The aim is a density of 4.289 g/cm³ (tolerance 0.080 g/cm³) for Al2GaAsP2 (Cm), to be reached by adjusting the share of Al replaced by In. All runs are carried out with the unnamed code at the PBEsol level. No settings other than 0, 25, 50, 75 and 100 % are available for runs.

A first calculation is made at 100 %, with the result 4.947 g/cm³. At the outermost setting used in the first run, the value came out too high, which leaves only the settings on one side. Of these, 75 % is taken next and gives 4.619 g/cm³.

On a straight line through the last two results the target lies near 50 %. This is approximated by 50 %, which gives 4.251 g/cm³. The tolerance is met, and no further runs are needed. In all, three runs were made.

The runs described above are listed below in the order in which they were carried out.

```
share replaced (%)  density (g/cm³)
100                           4.947
75                            4.619
50                            4.251
```